To find which of 12 crystals that contain antimony reaches a maximum zone-centre phonon frequency without LO shift of 390.16 cm⁻¹ to within 6.00 cm⁻¹, candidates were calculated in turn using MACE-MPA-0+D3(BJ) as implemented in MACE.

The table below gives the known mean atomic mass of every candidate.

| candidate | mean atomic mass (u) |
|---|---|
| Al4Sb3P (Pmm2) | 63 |
| BiSbTe2Se (P2_1/m) | 133 |
| SbAsI3Cl3 (P3) | 85 |
| In6SbAs2P3 (P3m1) | 88 |
| Ba4Sb2O (I4/mmm) | 116 |
| BiSbTeSe2 (R3m) | 123 |
| LiSbSe2 (Cm) | 72 |
| AlBiSb2 (P-4m2) | 120 |
| AlSb (zinc blende) | 74 |
| AlIn2Sb3 (P3m1) | 104 |
| Sb4AsTe4Br (Cm) | 115 |
| Bi4Sb2Te9 (C2/m) | 149 |

In earlier results for crystals that contain antimony, the maximum zone-centre phonon frequency without LO shift mostly falls as the mean atomic mass rises, and this relation guided which candidate came next.

The initial candidate, In6SbAs2P3, has a calculated maximum zone-centre phonon frequency without LO shift of 319.83 cm⁻¹. Too low a value calls for a lower mean atomic mass, so Al4Sb3P, with 63 u, follows and gives 386.36 cm⁻¹. This crystal is therefore the one that was sought, and the search ended there.